The density of crystals that contain magnesium: a screening for a specified value

Among 15 crystals that contain magnesium, a crystal with a density of 4.213 g/cm³, within 0.200 g/cm³, is sought. Candidates are calculated one after another with PBE, using the unnamed plane-wave code. The mean atomic mass is already known for each candidate and is listed in the following table.

```
candidate   structure  mean atomic mass (u)
MgFe3O          Pm-3m                 41.57
Mg3O2            R-3c                 20.98
MgS         CsCl type                 28.18
MgSn6N           P312                 93.82
Mg3Zn2O5         Immm                 28.37
K2MgGaC6N6      Fm-3m                 20.52
MgTl4          P6/mmm                168.36
MgH2             Cmce                  8.77
Mg4TiN          F-43m                 26.52
LiMg6Mo           R-3                 31.09
MgZn2TeSe2      I-4m2                 73.43
Mg7Se           Im-3m                 31.14
Mg2MoH          P-3m1                 36.39
Sr6MgAg          R-3m                 82.24
MgO            P6_3mc                 20.15
```

Earlier results show a trend for crystals that contain magnesium: those with a higher mean atomic mass mostly have a higher density. Candidates are chosen with this in mind.

The first crystal taken up is MgO, and its density is found to be 2.732 g/cm³. Because the result lies below the target, the choice falls on a crystal with a higher mean atomic mass, namely MgFe3O (41.57 u). The calculated value is 5.879 g/cm³. A straight line through the last two results puts the target at a mean atomic mass of about 30.23 u. Of the remaining candidates, LiMg6Mo comes closest (31.09 u), and it gives 2.522 g/cm³. From the last two results, a straight line gives a mean atomic mass of about 36.37 u as the estimate for the target. The candidate closest to it among those remaining is Mg2MoH (36.39 u), for which the calculation gives 4.208 g/cm³. With this result inside the tolerance, the search identifies this crystal as the one sought.